# Finding the biaxial strain in the (001) plane that gives TiCoAuMo (P4mm) a chosen in-plane stress

At what biaxial strain in the (001) plane does the in-plane stress of TiCoAuMo (P4mm) come to −2.74 GPa, within 0.50 GPa? I answered this with PET-OMAD-S calculations in UPET. In practice, runs were possible at the following settings and no others: -1.6, -0.8, +0.8 and +1.6 %.

Starting at +1.6 % gives a value of 5.02 GPa. It is known that more stretching needs more tensile stress. As the result up to this point was too high, this pointed towards −0.8 %, which gave −2.44 GPa. This is within the tolerance, so the search ended here.